For Ti4Al2CN (P-3m1), the thickness of a film with (10-10) faces giving a mean nearest-neighbour distance of 2.2514 Å within 0.0020 Å is located by calculations with PBE in VASP 6.6.1. Calculations are available only at the following settings: 5.3, 7.9, 10.5 and 13.1 Å.

The search starts at 10.5 Å, with a result of 2.2443 Å.

Being too low, and with the direction not yet known from one run, the result calls for a second run at 13.1 Å. This gives 2.2519 Å. The deviation from the target is within the tolerance. The search therefore ends.